Among 9 films that contain ruthenium, we look for one with a surface energy of 2.973 J/m², within 0.060 J/m². We calculate candidates one by one with LDA in Quantum ESPRESSO 7.5. We already know the mean nearest-neighbour distance of each candidate from previous calculations. The values are as follows.

| candidate | crystal structure | film | mean nearest-neighbour distance (Å) |
|---|---|---|---|
| Al2Ru(311) | antifluorite | 12.2 Å | 2.430 |
| CoIrRu(11-20) | P3m1 | 3.9 Å | 2.395 |
| RuP4(001) | P-1 | 4.6 Å | 2.213 |
| Al2CoRu(001) | P2_1 | 4.7 Å | 2.372 |
| Ru3Mo(0001) | P6_3/mmc | 8.6 Å | 2.528 |
| TaRuO4(100) | Cmmm | 6.4 Å | 1.903 |
| Co4Ru3(100) | C2/m | 8.2 Å | 2.399 |
| AlRu(110) | CsCl type | 6.3 Å | 2.539 |
| TiRu(110) | CsCl type | 10.7 Å | 2.562 |

Earlier results for films that contain ruthenium show that those with a larger mean nearest-neighbour distance mostly have a higher surface energy. We use this to guide the choice.

1. Our first choice, AlRu(110), yields 2.619 J/m².
2. That is too low, so we turn to a crystal with a larger mean nearest-neighbour distance: TiRu(110), with 2.562 Å. It gives 3.013 J/m².

With 3.013 J/m², TiRu(110) lies within the tolerance, and we stop.